### Searching among crystals of space group I-4 for a target mean nearest-neighbour distance

To find a crystal with a mean nearest-neighbour distance of 2.54 Å, within 0.01 Å, among 8 crystals of space group I-4, the candidates are calculated successively with PET-OMAD-S in UPET. The mean atomic mass of each candidate, already known, is listed in the following table.

```
candidate    mean atomic mass (u)
ZnBeGeSnP4                  48.70
TiZnCdSe4                   77.36
ZrSnS4                      56.36
NaLiAsPN4                   23.98
AlInAg2Te4                 108.49
ZnAlGaSe4                   68.28
ZnCuAgSnTe4                108.24
CdCu2SiSe4                  72.93
```

Among crystals of space group I-4, a higher mean atomic mass has in earlier results mostly gone together with a larger mean nearest-neighbour distance. The search draws on this tendency. The search begins with CdCu2SiSe4, whose mean nearest-neighbour distance is calculated to be 2.38 Å. To raise the result, the search moves to a higher mean atomic mass, selecting TiZnCdSe4 (77.36 u). The value obtained is 2.44 Å. This result is too low, so a crystal with a higher mean atomic mass is taken next: ZnCuAgSnTe4, with a mean atomic mass of 108.24 u. It gives 2.61 Å. On the basis of the results obtained so far and the criterion that guided the search, the desired crystal would be expected to have a mean atomic mass between 77.36 u and 108.24 u. None of the remaining candidates falls within this interval, and the search therefore ends without a match. The closest result was that of ZnCuAgSnTe4, at 2.61 Å.